It is asked which of 10 crystals of space group P3m1 that contain sulfur has a minimum optical phonon frequency of 54 cm⁻¹, within 3 cm⁻¹. The minimum optical phonon frequency is calculated with LDA in the unnamed code for one candidate at a time. The table below lists the volume per atom of the candidates, as obtained in earlier calculations.

```
candidate    volume per atom (Å³)
Zn6TeSe3S2                 21.404
Zn8Te2Se3S3                21.696
Hg6TeSe3S2                 27.582
Cd6TeSe3S2                 26.886
Mg8Te2Se3S3                25.495
HfSeS                      22.023
Hg8Te2Se3S3                27.867
Mg6TeSe3S2                 25.133
MgCdS2                     22.866
LiFeSeS                    17.071
```

In earlier results for crystals of space group P3m1 that contain sulfur, the minimum optical phonon frequency mostly falls as the volume per atom rises, a larger volume per atom going with a lower minimum optical phonon frequency. This trend guides the selection.

1. A value of 20 cm⁻¹ results for Cd6TeSe3S2, the first candidate.
2. This result is too low, so a crystal with a smaller volume per atom is taken next: MgCdS2, with a volume per atom of 22.866 Å³. It gives 61 cm⁻¹.
3. This result is too high, so a crystal with a larger volume per atom is taken next: Mg6TeSe3S2, with a volume per atom of 25.133 Å³. It gives 27 cm⁻¹.

After three runs, the search was ended without a match. On the basis of the results obtained and the rule that guided the search, the wanted crystal would be expected to have a volume per atom between 22.866 Å³ and 25.133 Å³, but none of the untried candidates falls in that interval. The closest result was obtained for MgCdS2, with 61 cm⁻¹.